Finding a target volume per atom among crystals of two elements

The goal is a crystal with a volume per atom of 16.737 Å³. A deviation of up to 0.500 Å³ is accepted. There are 9 crystals of two elements to choose from. We calculate them one by one with LDA in SIESTA. For all candidates, the mean atomic mass is known in advance. It is given below.

```
candidate          mean atomic mass (u)
Bi8Te9 (R-3m)                     165.9
Ge3Sn4 (C2/m)                      99.0
GeO2 (Pa-3)                        34.9
ZrS2 (fluorite)                    51.8
PtTe2 (CdI2 type)                 150.1
SiSe2 (CdI2 type)                  62.0
MoO3 (P2_1/m)                      36.0
VRu (CsCl type)                    76.0
Al2Ru (Fddd)                       51.7
```

In earlier results for crystals of two elements, the mean atomic mass and the volume per atom mostly rise together. A higher mean atomic mass thus points to a larger volume per atom. This guides the choice.

1. Ge3Sn4 is calculated first. It gives 24.075 Å³.
2. Too high. The next candidate should have a lower mean atomic mass. ZrS2, at 51.8 u, gives 19.384 Å³.
3. The result is too high. We turn to a lower mean atomic mass and choose GeO2 (34.9 u). It yields 8.670 Å³.
4. The last two results define a straight line. It meets the target at a mean atomic mass of about 47.6 u. Al2Ru, at 51.7 u, is nearest among those left. It yields 13.446 Å³.

The search aimed at 16.737 Å³. From the results and the guiding rule, the mean atomic mass of the wanted crystal should fall between 51.7 u and 51.8 u. No untried candidate lies there. The value for ZrS2, 19.384 Å³, came closest. The search therefore ended without a result.